Using VASP 6.6.1 with r2SCAN, we search for the pressure giving Si3N4 (P6_3/m) a volume per atom of 10.102 Å³, within 0.010 Å³. Only the settings 0, 2.5, 5 and 7.5 GPa are available for runs.

Starting at 2.5 GPa, the calculation yields 10.292 Å³. So far the result is too high. Given that pressure lowers the volume per atom, 5 GPa is the natural next step, and it gives 10.197 Å³.

Next, a linear estimate: about 7.5 GPa. The nearest available setting is 7.5 GPa, and it gives 10.106 Å³. That is close enough to the target of 10.102 Å³, and the search stops here.